Finding the biaxial strain in the (0001) plane for a set density in ZrHf4N5 (R-3m)

This entry finds the biaxial strain in the (0001) plane at which the density of ZrHf4N5 (R-3m) reaches 12.47 g/cm³, within 0.01 g/cm³. Calculations with PBE in CP2K supply each value. Runs are possible at -1.5, -1, -0.5 and 0 % only.

The search begins at 0 %, which yields 12.39 g/cm³.

So far the result is too low, and stretching a crystal usually lowers its density. The next run therefore uses −0.5 % and yields 12.46 g/cm³.

This result is close enough to 12.47 g/cm³, and the search ends after two runs.